Using UPET with PET-OMat-S, the search determines the pressure at which the lattice parameter c of KTi2TaO6 (P4mm) equals 7.95 Å, within a tolerance of 0.04 Å. Runs are possible only at the following settings: 0, 5, 10 and 15 GPa.

Starting at 0 GPa, the workflow obtains 9.76 Å.

The latest result is too high. The next setting is taken from the side indicated by the fact that pressure usually shortens the lattice parameters, so the search proceeds to 5 GPa, where the value is 8.14 Å.

The last step moved the value in the right direction but not far enough, so the next run goes further, to 10 GPa, and gives 7.95 Å.

Since the result falls inside the tolerance, the search is complete after three runs.